**The pressure at which Al3Ga2P5 (I-4m2) reaches a chosen minimum direct gap**

We look for the pressure that brings the minimum direct gap of Al3Ga2P5 (I-4m2) to 2.29 eV, allowing a deviation of 0.01 eV. Each run uses HSE06 in VASP. All crystal structures had first been relaxed with PBE, and the calculations start from these. The available settings are 0, 1.5, 3, 4.5 and 6 GPa, and no other values can be run.

A first run is made at 0 GPa, and it gives 2.34 eV.

Next comes 3 GPa, which gives 2.29 eV. It is chosen because the first run, made at the extreme setting, gave a value that was too high, so only settings on the opposite side are left to try. Since this value lies within the tolerance, no further run is needed.